At which pressure does the density of MgFePbH6 (F-43m) reach 6.2 g/cm³, within 0.1 g/cm³? We answer this with a series of MACE-MPA-0 calculations in MACE. Because the runs could be performed only at 0, 4, 8, 12 and 16 GPa, the search for the wanted value is restricted to these settings.

At 0 GPa, the initial run gives 5.9 g/cm³. The value so far was too low. Because pressure raises the density, the next run used 4 GPa, which gave 6.2 g/cm³. This lies within the tolerance, so the search ends here.